# Dependence of the volume per atom of V3Si (Pm-3n) on pressure

For V3Si (Pm-3n), the pressure was sought at which the volume per atom equals 12.605 Å³ to within 0.030 Å³, using VASP 6.6.1 with r2SCAN. The runs are restricted to the settings 0, 4, 8 and 12 GPa.

At 8 GPa, the first calculation yielded 12.374 Å³.

Because pressure lowers the volume per atom, a result that is too low indicates on which side the next setting lies. 0 GPa was therefore run, giving 12.832 Å³.

From a straight line through the last two points, the target is expected at approximately 4.0 GPa, so the nearest available setting, 4 GPa, was used next, giving 12.592 Å³.

The target of 12.605 Å³ is thereby met within the tolerance, and the search was stopped.